In this exercise, the band gap of 11 crystals that contain boron is calculated one at a time with r2SCAN in VASP until one comes within 0.050 eV of 0.319 eV.

Each candidate's mean atomic mass is given below. It does not need to be calculated:

| candidate | structure | mean atomic mass (u) |
|---|---|---|
| LiBC | P6_3/mmc | 9.9 |
| ReB | I4_1/amd | 98.5 |
| In2BAs3 | P3m1 | 77.5 |
| In3BAs2P2 | Pmm2 | 70.9 |
| TaW2B6 | R-3m | 68.2 |
| AlInB2Sb4 | P-4m2 | 81.3 |
| GaBO3 | R-3c | 25.7 |
| Sc2BC2 | I4/mmm | 24.9 |
| B7As2N5 | I-4m2 | 21.1 |
| GaIn4BN6 | Cm | 52.0 |
| B5As2P3 | Imm2 | 29.7 |

To pick the next candidate, we use a trend seen in earlier results for crystals that contain boron: a higher mean atomic mass mostly comes with a smaller band gap.

The search begins with AlInB2Sb4, whose band gap is 0.000 eV. The result is too low, so the search moves to a lower mean atomic mass. For In2BAs3, with 77.5 u, the value is 0.000 eV. That is too low, so the next candidate should have a lower mean atomic mass: In3BAs2P2, with 70.9 u. It gives 0.297 eV. That is close enough to 0.319 eV: In3BAs2P2 gives 0.297 eV, and three runs were needed.